For V3Si (Pm-3n), the aim was to find the biaxial strain in the (111) plane at which the volume per atom reaches 12.68 Å³, to within 0.01 Å³. The calculations were made with PBEsol in the unnamed code. As it stands, we can compute results at -0.5, 0, +0.5 and +1 % and at no other settings.

At 0 %, the first calculation gave 12.56 Å³. It is known that stretching a crystal usually gives it more volume. As the value was too low, the next run used +0.5 %, and the result was 12.62 Å³. A linear estimate based on the last two runs gives about +1.00 %, so I took the nearest available setting, +1 %. It gave 12.68 Å³. As this is within the tolerance, no further runs were needed. The search took three runs in total.